## Finding a crystal with a chosen ionisation energy among films that contain indium

The question in this section is which of 9 films that contain indium has an ionisation energy of 5.532 eV, to within 0.060 eV. The ionisation energy was calculated one candidate at a time with PBE in GPAW. The geometries come from an earlier relaxation with PBEsol. Values of the band gap from earlier calculations are available for all the candidates and are listed in the table.

| candidate | crystal structure | film | band gap (eV) |
|---|---|---|---|
| Hf2In2O7(010) | C2/m | 4.5 Å | 2.4 |
| AlGa2In3P6(100) | C2 | 6.0 Å | 0.7 |
| AlGa2InO6(100) | – | 12 Å, In at the surface | 2.4 |
| NaInTe2(101) | I4/mcm | 5.4 Å | 1.2 |
| Ga2In2Sb3P(11-20) | – | 9 Å, P at the surface | 1.1 |
| GaInSbP(11-20) | P3m1 | 4.2 Å | 1.4 |
| GaInTeS(100) | Pmn2_1 | 8.2 Å | 0.5 |
| In2CuPS2(100) | I-4m2 | 4.0 Å | 0.8 |
| GaInP2(11-20) | R3m | 4.0 Å | 1.9 |

For films that contain indium, earlier results suggest that a larger band gap usually goes with a higher ionisation energy. This trend helped to decide which candidate to try next. First, In2CuPS2(100) was calculated, and the result is 5.005 eV. The result falls short of the target, so GaInSbP(11-20) was chosen for its larger band gap (1.4 eV). It gives 5.239 eV. As this is too low, a crystal with a larger band gap was needed, and GaInP2(11-20), at 1.9 eV, gives 5.515 eV. This is close enough to 5.532 eV to meet the tolerance, so this crystal is the one that was wanted.